For GeBi2Te4 (single layer), the strain along a shortest lattice vector under uniaxial stress is varied until the electron affinity is within 0.01 eV of 4.28 eV. The runs use PBEsol in GPAW. No runs can be made at settings other than -1, 0, +1 and +2 %.

The initial run is at -1 %. It gives 4.17 eV. Starting from an extreme setting gave a value that is too low. That leaves settings on one side only, and the next run, with 0 %, gives 4.22 eV. From a straight line through the two latest points, the target lies at about +1.2 %. At +1 %, the nearest setting, the result is 4.28 eV. The run at +1 % gives 4.28 eV, which meets the target of 4.28 eV after three runs.

The table below lists all runs described above in the order they were performed.

```
strain (%),electron affinity (eV)
-1,4.17
0,4.22
1,4.28
```